Finding the biaxial strain in the (010) plane that gives ZnCdSnO4 (Imma) a set band gap

At which biaxial strain in the (010) plane does ZnCdSnO4 (Imma) reach a band gap of 0.380 eV, within 0.008 eV? PBEsol calculations in GPAW 26.7.0 answer this. Only the settings -1.6, -0.8, 0, +0.8 and +1.6 % are available for runs.

A first run at +0.8 % yields 0.403 eV. Too high, and one run shows no direction, so a second run follows at +1.6 %: 0.363 eV. Neither +0.8 % nor +1.6 %, adjacent settings whose results straddle 0.380 eV, is within the tolerance. The nearer result is that of +1.6 %, 0.363 eV, and interpolating between the two gives roughly +1.26 %.